The target is a Young's modulus of 171.2 GPa, within 6.0 GPa. The candidates are 12 crystals that contain magnesium. They are calculated one after the other with PBE in VASP. The table lists the formation energy of each candidate from earlier calculations.

```json
[
  {"candidate": "MgZnCd2O4", "structure": "P3m1", "formation energy (eV/atom)": -1.4807},
  {"candidate": "BaMgTe4", "structure": "P2_1/c", "formation energy (eV/atom)": -0.8146},
  {"candidate": "Mg2PbO4", "structure": "spinel", "formation energy (eV/atom)": -1.9458},
  {"candidate": "SrMg2Sb2", "structure": "P-3m1", "formation energy (eV/atom)": -0.7574},
  {"candidate": "Mg3HgS4", "structure": "P3m1", "formation energy (eV/atom)": -1.0905},
  {"candidate": "Ba2MgTeO6", "structure": "Fm-3m", "formation energy (eV/atom)": -2.2962},
  {"candidate": "Mg2ZrGeO6", "structure": "R3", "formation energy (eV/atom)": -2.5939},
  {"candidate": "BaMgS2", "structure": "R-3m", "formation energy (eV/atom)": -1.6107},
  {"candidate": "BaMg2Bi2", "structure": "P-3m1", "formation energy (eV/atom)": -0.6228},
  {"candidate": "MgS2", "structure": "R-3m", "formation energy (eV/atom)": -0.8376},
  {"candidate": "MgTiO3", "structure": "R3c", "formation energy (eV/atom)": -2.9625},
  {"candidate": "BaNa2MgPNO8", "structure": "P3", "formation energy (eV/atom)": -1.9108}
]
```

Among crystals that contain magnesium, those with a higher formation energy mostly have a lower Young's modulus. We use this trend to choose the next candidate.

The first candidate is BaMgTe4. Its Young's modulus comes out at 26.7 GPa. The value falls short. A lower formation energy should help, so Mg2ZrGeO6 (−2.5939 eV/atom) is next. It gives 192.3 GPa. A straight line through the two latest results hits the target at a formation energy of roughly −2.3672 eV/atom. The best match left is Ba2MgTeO6 with −2.2962 eV/atom. Its value is 174.9 GPa. This is within the tolerance. The search is complete.